The question is simple to state: what pressure gives BaHfAl2O6 (P4/mmm) a lattice parameter a of 3.722 Å, to within 0.003 Å? Calculations with r2SCAN in the unnamed code provide the answer. I can only run the calculation at the following settings: 0, 2.5, 5 and 7.5 GPa.

A run at 0 GPa comes first, and it yields 3.741 Å. My result is too high at this point. Since pressure usually shortens the lattice parameters, the next setting should be 2.5 GPa. It gives 3.727 Å.

I am moving the right way but have not arrived yet. The next run, at 5 GPa, gives 3.714 Å. No setting meets the tolerance. The target of 3.722 Å lies between the results for 2.5 GPa and 5 GPa, which are neighbours, but neither is close enough. The closest is 2.5 GPa, with 3.727 Å. A straight line between the two results reaches the target at about 3.5 GPa.